Screening crystals that contain mercury by shear modulus

Which of 12 crystals that contain mercury has a shear modulus of 32 GPa, within 1 GPa? The shear modulus is calculated for one candidate at a time with SevenNet-0 in SevenNet. Earlier calculations give the mean nearest-neighbour distance of each candidate:

```
candidate               mean nearest-neighbour distance (Å)
Ba2Ca2Zn3HgO8 (P4/mmm)                               2.1704
MgCd4HgSe4S2 (Cm)                                    2.5990
ZnCdHg2Te4 (Pmm2)                                    2.7780
HgPbTeSe (R3m)                                       2.8509
Li2HgSiTe4 (I-42m)                                   2.6344
Zn5HgSe2S4 (P3m1)                                    2.3903
Hg5Se2S3 (Cm)                                        2.6214
Hg2TeSe (P4/mmm)                                     2.9922
ZnCd2HgTe4 (P3m1)                                    2.8032
Cd5HgSe2S4 (P3m1)                                    2.5949
Mg5HgO6 (C2/m)                                       2.1275
Be3HgS4 (Cm)                                         2.1740
```

In earlier results on crystals that contain mercury, the shear modulus was mostly lower for those with a larger mean nearest-neighbour distance. This trend guides the choice.

Mg5HgO6 is calculated first and gives 57 GPa. The result lies above the target. A crystal with a larger mean nearest-neighbour distance comes next, MgCd4HgSe4S2 (2.5990 Å), and gives 14 GPa. By a linear estimate, the target corresponds to a mean nearest-neighbour distance of about 2.4016 Å. The next candidate is Zn5HgSe2S4, nearest at 2.3903 Å, which gives 23 GPa. Drawing a straight line through the last two points gives a mean nearest-neighbour distance of about 2.1816 Å for the target. Be3HgS4, with 2.1740 Å, is the nearest remaining candidate and gives 31 GPa. That matches the target of 32 GPa, and the search among the crystals stops here.